For GaInTeSe (single layer), find the share of Ga replaced by Al that gives a lattice parameter a of 4.002 Å, to within 0.001 Å. You compute each setting with PBEsol in GPAW. Only the settings 0, 33.3, 66.7 and 100 % are available for runs.

You start at 66.7 % and obtain 3.997 Å.

That is too low, and one run does not show which way to go, so the second run uses 33.3 %. It gives 4.002 Å.

With this result the search is complete.